For TiO (WC type), the task is to find the thickness of a film with (11-20) faces at which the mean nearest-neighbour distance comes to 2.007 Å, give or take 0.003 Å. The runs were done with MACE-MPA-0 in MACE 0.3.16. Since the calculations can only be done at 4.2, 5.6, 7 and 8.4 Å, the question really comes down to which of these settings gets closest.

I started at 8.4 Å, which gives 2.067 Å. Starting at an extreme setting has a useful consequence here: the value was too high, so every remaining candidate lies on the same side. The next run used 5.6 Å and returned 2.032 Å.

The direction was right and the step too small, so the next run goes further, to 4.2 Å, with the result 2.007 Å. Since this is within the tolerance, the search is finished, with three runs in total.